## Locating the biaxial strain in the (0001) plane that sets the density of RuMo7N8 (P-3m1)

We sought the biaxial strain in the (0001) plane at which the density of RuMo7N8 (P-3m1) reaches 9.496 g/cm³, within 0.010 g/cm³, using PBEsol calculations in VASP. The calculations are limited to -1.5, -1, -0.5 and 0 %.

The first run, at 0 %, gave 9.365 g/cm³.

So far the result is too low. It is known that stretching a crystal usually lowers its density. The search therefore moves to -1 %. There the value is 9.500 g/cm³.

This meets the tolerance. In total, the search required two runs.

Interpolating between the runs, exactly 9.496 g/cm³ would be reached at about -0.970 %.